The aim is an ionisation energy of 7.26 eV (within 0.10 eV) among 14 films that contain hafnium. PBEsol calculations in Quantum ESPRESSO treat one candidate at a time. As a starting point, the table below gives the band gap of each candidate from earlier calculations.

```
candidate,crystal structure,film,band gap (eV)
HfSiC2(11-20),P3m1,8.2 Å,0.47
Hf3Sn3S4O8(010),–,"7 Å, S at the surface",1.29
Zr3Hf3Se4O8(001),–,"8 Å, Se at the surface",1.51
Hf2N2O(001),C2/c,4.8 Å,0.49
Hf3Sn2O10(100),–,"9 Å, Sn at the surface",0.51
HfSiO4(110),I4_1/amd,4.7 Å,4.06
HfGeTe4(110),Cmc2_1,11.5 Å,0.56
HfGeO4(001),P2/c,7.4 Å,2.62
Hf3S2O4(100),–,"8 Å, S at the surface",1.54
Sr2HfSnO6(100),I4/m,8.5 Å,2.53
MgHfTiO5(001),C2/m,10.1 Å,1.86
Hf3Se2O4(100),–,"8 Å, Se at the surface",0.79
HfTiO4(100),I-4m2,3.9 Å,3.75
SrHfO3(100),I4/mcm,8.6 Å,3.72
```

Guided by earlier results for films that contain hafnium, in which a larger band gap mostly accompanies a higher ionisation energy, the search picks candidates accordingly.

Starting with Hf3Se2O4(100) yields 5.69 eV. Since the value is too low, Sr2HfSnO6(100) is tried next, having a larger band gap of 2.53 eV. It yields 6.04 eV. A larger band gap is needed, and HfTiO4(100) (3.75 eV) is calculated next, returning 7.22 eV. The result matches the target of 7.26 eV, so this crystal is the one sought.